The aim is to find the biaxial strain in the (001) plane at which SrTiZnNi2 (Amm2) has a density of states near the Fermi level of 0.793 states/eV per atom, within 0.006 states/eV per atom. The runs use PBEsol in CP2K. Structure relaxation was done earlier, with r2SCAN. The possible settings are -2, -1, 0, +1 and +2 %. Values between them were not calculated.

The search starts at +1 %. This gives 0.886 states/eV per atom. This is too high. One run does not show which way to go. A second run is made at +2 %. It gives 0.924 states/eV per atom. By a linear estimate, the target lies at about -1.4 %. The run is made at -1 %, the nearest possible setting. It yields 0.819 states/eV per atom. The last two runs define a straight line. It meets the target at about -1.7 %. The next run is at -2 %, the nearest setting. The result is 0.795 states/eV per atom. The result lies within the tolerance. No further runs were needed.